Question: which of 11 crystals of four elements has a volume per atom of 13.03 Å³, within 0.70 Å³? The volume per atom is calculated with PBEsol in Quantum ESPRESSO 7.5, one candidate at a time. The mean atomic mass of each candidate is already known:

| candidate | mean atomic mass (u) |
|---|---|
| Sr2NiReO6 (I4/m) | 51.6 |
| Hg4Te2SeS (Aem2) | 146.1 |
| ZnHg2PbSe4 (R3m) | 123.7 |
| Sr2CaWO6 (Fm-3m) | 49.5 |
| Zr2TiPb3O9 (Pm) | 66.4 |
| AlGa2InP4 (Amm2) | 50.6 |
| Cs2MnH3F3 (Fmm2) | 42.3 |
| Cd4Hg4SeS7 (Pm) | 97.2 |
| Sc3Al2InN6 (P3m1) | 32.3 |
| Sc6AlInN8 (C2/m) | 32.7 |
| K3Nb3B2O12 (P-62m) | 30.5 |

Earlier results for crystals of four elements show that a higher mean atomic mass mostly goes with a larger volume per atom, which guides the choice.

Starting with Cd4Hg4SeS7, the calculated volume per atom is 25.55 Å³.

To come down, the next choice is K3Nb3B2O12, whose mean atomic mass of 30.5 u is lower. It gives 13.10 Å³.

With this result the search has found its crystal, after two runs.